This section determines the biaxial strain in its plane at which GaSbTeSe2 (single layer) attains a film height of 6.69 Å, with a tolerance of 0.02 Å. All runs use PBE in GPAW. Calculations can be run only at the settings 0, +1.5, +3 and +4.5 %.

The search starts at 0 %, where the value is 6.78 Å. The opening run sat at one end of the range of settings. Its value is too high. This leaves only the settings on one side. The search continues with +3 %, which yields 6.57 Å. A straight line through the last two runs reaches the target at about +1.3 %. The nearest available setting is +1.5 %, and it gives 6.68 Å. The tolerance is satisfied. The search therefore ends.

The table below lists all runs described above in the order in which they were made.

```json
[
  {"strain (%)": 0, "height (Å)": 6.78},
  {"strain (%)": 3, "height (Å)": 6.57},
  {"strain (%)": 1.5, "height (Å)": 6.68}
]
```